Search for a target minimum optical phonon frequency among crystals of space group P3m1

The question is which of 8 crystals of space group P3m1 has a minimum optical phonon frequency of 55 cm⁻¹, within 4 cm⁻¹. The minimum optical phonon frequency is calculated for one candidate at a time with PBEsol in VASP.

The following table gives, for each candidate, the bulk modulus taken from earlier calculations.

| candidate | bulk modulus (GPa) |
|---|---|
| MgSnN2 | 122.8 |
| CoNiRu | 255.5 |
| Si5Sn | 79.1 |
| Hg6SeS5 | 58.2 |
| AlIn2P3 | 72.5 |
| TaNbSi | 172.0 |
| Zn6TeS5 | 71.9 |
| HfTi2CN2 | 277.2 |

In earlier results for crystals of space group P3m1, the minimum optical phonon frequencies and bulk moduli mostly rise together: a higher bulk modulus goes with a higher minimum optical phonon frequency. The search draws on this. The first crystal taken up is MgSnN2, and its minimum optical phonon frequency is found to be 126 cm⁻¹. As the value is too high, a candidate with a lower bulk modulus is selected, namely Hg6SeS5, with 58.2 GPa. Its result is 17 cm⁻¹. The straight line defined by the two most recent results reaches the target at a bulk modulus near 80.7 GPa. Accordingly, Si5Sn is calculated next, its bulk modulus of 79.1 GPa being the closest among those left. The result is 66 cm⁻¹. Joining the last two results by a straight line places the target near a bulk modulus of 74.4 GPa. Among the candidates left, AlIn2P3 (72.5 GPa) is the closest, and its calculation yields 48 cm⁻¹. The search is concluded without a match. On the basis of the results so far and the rule guiding the search, the desired crystal should have a bulk modulus between 72.5 GPa and 79.1 GPa, yet none of the untried candidates falls within that interval. The closest result was that of AlIn2P3, at 48 cm⁻¹.